We want the biaxial strain in the (0001) plane that brings the density of GaAlAs2 (R3m) to 4.477 g/cm³, allowing 0.010 g/cm³ either way. Calculations with SCAN in GPAW settle this. The settings we can compute are limited to 0, +1.2, +2.4 and +3.6 %.

To begin with, we calculate at +2.4 % and get 4.323 g/cm³. With the value too low at this point, the physics helps: stretching a crystal usually lowers its density. Following that, the next setting is +1.2 %, which gave 4.402 g/cm³.

A linear estimate based on the last two runs gives about +0.1 %. The closest available choice is 0 %, which yields 4.483 g/cm³. That is within the tolerance, so the search stops here.